For ZnCd2Se3 (P3m1), the biaxial strain in the (11-20) plane is varied until the volume per atom reaches 25.83 Å³ within 0.04 Å³, with each run calculated by PET-OMAD-S in UPET. The choice is limited to -1.5, -0.75, 0, +0.75 and +1.5 %, because runs were possible only at these settings.

The first run, at 0 %, gives 26.19 Å³.

Up to this point the value was too high. It is known that stretching a crystal usually gives it more volume, so the search moved to -1.5 % and obtained 25.85 Å³.

This is within the tolerance, so the search ended after two runs.